# The ionisation energy of films with (11-20) faces and the search for a target value

The task was to find which of 13 films with (11-20) faces had an ionisation energy of 4.52 eV, within 0.07 eV. The ionisation energy was calculated with PBEsol in VASP for one candidate at a time. The following table gives the band gap of the candidates, which had been calculated earlier.

```
candidate         crystal structure    film  band gap (eV)
CdO(11-20)                 wurtzite   7.2 Å          0.720
HfSiC2(11-20)                P6_3mc   5.0 Å          0.231
LaAlO3(11-20)                  R-3c  10.7 Å          3.728
Ca2SbBr(11-20)                P-6m2   5.3 Å          1.482
Cd5TeS4(11-20)                  R3m   6.3 Å          1.603
BeGeAs2(11-20)                 P3m1   9.5 Å          0.447
MgS2(11-20)                    R-3m   3.9 Å          1.716
Cd2HgSeS2(11-20)               P3m1   4.2 Å          1.702
GeSnTe2(11-20)                  R3m   8.6 Å          0.445
MgPbSeS(11-20)                P-6m2   9.9 Å          0.963
InCuO2(11-20)                  R-3m   6.6 Å          0.365
GaP(11-20)                 wurtzite  15.3 Å          1.314
InAgO2(11-20)                  R-3m   4.9 Å          0.656
```

Earlier results for films with (11-20) faces showed that those with a larger band gap mostly had a higher ionisation energy, and this was used to guide the choice of candidates.

The first candidate was InAgO2(11-20), with a calculated ionisation energy of 5.15 eV. Since the result was above the target, I moved to a smaller band gap and took HfSiC2(11-20) (0.231 eV). This gave 3.93 eV. A linear estimate from the last two results placed the target at a band gap of about 0.437 eV. The nearest candidate left was GeSnTe2(11-20) (0.445 eV), which gave 4.52 eV. This was the crystal that was being looked for, so the search ended.